This section looks for the pressure that gives B2PN (P-3m1) a lattice parameter a of 2.629 Å, allowing a tolerance of 0.001 Å. The calculations were carried out with rVV10 in the unnamed code. Because the available runs cover just 0, 1, 2 and 3 GPa, the question can only be answered to the resolution of these settings.

Starting at 0 GPa gives a value of 2.637 Å. It is known that pressure usually shortens the lattice parameters. As the result up to this point was too high, this pointed towards 1 GPa, which gave 2.633 Å. The last two runs, joined by a straight line, point to about 2.0 GPa. At 2 GPa, the closest setting to that, the value is 2.629 Å. This is close enough to 2.629 Å to meet the tolerance, and so the search ended.